Our aim was to tune the pressure until the lattice parameter a of TaVO5 (P2/m) came within 0.01 Å of 3.74 Å. All runs were done in VASP with r2SCAN. The runs were limited to 0, 2.5, 5 and 10 GPa, so no other settings were available to us.

The first run, at 10 GPa, gives 3.69 Å. So far the value is too low. We know that pressure usually shortens the lattice parameters, so the next step was 2.5 GPa, which gave 3.78 Å.

Drawing a straight line through the last two results puts the target near 5.8 GPa, so we ran the closest available setting, 5 GPa, and got 3.74 Å. That is within the tolerance, so the search stops here.

Here are all of the runs from this section, listed in the order they were carried out.

| pressure (GPa) | a (Å) |
|---|---|
| 10 | 3.69 |
| 2.5 | 3.78 |
| 5 | 3.74 |